Goal: find the strain along [1-100] under uniaxial stress at which TiTe2 (CdI2 type) has a volume per atom of 25.25 Å³ within 0.02 Å³, using LDA calculations in CP2K 2026.2. At settings other than -1.2, 0, +1.2 and +2.4 %, no runs can be done.

The search begins at 0 %, with a result of 25.39 Å³.

The value so far is too high. Since stretching a crystal usually gives it more volume, the next run moves to −1.2 %, which gives 25.25 Å³. This falls within the tolerance, so the search for 25.25 Å³ ends with two runs.